Search over biaxial strain in the (0001) plane for a target Fermi velocity in Hg2AsF (P-6m2)

At which biaxial strain in the (0001) plane does the Fermi velocity of Hg2AsF (P-6m2) come to 6.46 ×10⁵ m/s, within 0.02 ×10⁵ m/s? PBE calculations in SIESTA 5.4.2 were used to find out. Only the settings -1.5, -0.75, 0, +0.75 and +1.5 % were available for runs.

The search started at 0 %, which gave 6.39 ×10⁵ m/s. The result fell short of the target, and a single run did not show which way to go. A second run at −1.5 % gave 6.64 ×10⁵ m/s. A straight line through the last two runs reached the target at about −0.42 %. The nearest available setting was −0.75 %, which gave 6.51 ×10⁵ m/s. Although 6.46 ×10⁵ m/s fell between the results for −0.75 % and 0 %, neither was within the tolerance, and these two settings were adjacent. The closest run was −0.75 %, which gave 6.51 ×10⁵ m/s. By linear interpolation, the target corresponded to about −0.44 %.